We determine, with PBEsol calculations in VASP, the biaxial strain in the (0001) plane that brings the density of Cs2HfTiBr6 (P-3m1) to 5.522 g/cm³ within 0.010 g/cm³. The available settings are limited to -3, -2, -1 and 0 %.

At 0 %, the first run yields 5.270 g/cm³. It is known that stretching a crystal usually lowers its density. With the value so far too low, the search moves to -2 %, which yields 5.440 g/cm³.

The last two runs, joined by a straight line, point to about -3.0 %. At -3 %, the nearest available setting, the result is 5.526 g/cm³. This meets the target of 5.522 g/cm³ within the tolerance, and no further runs are needed.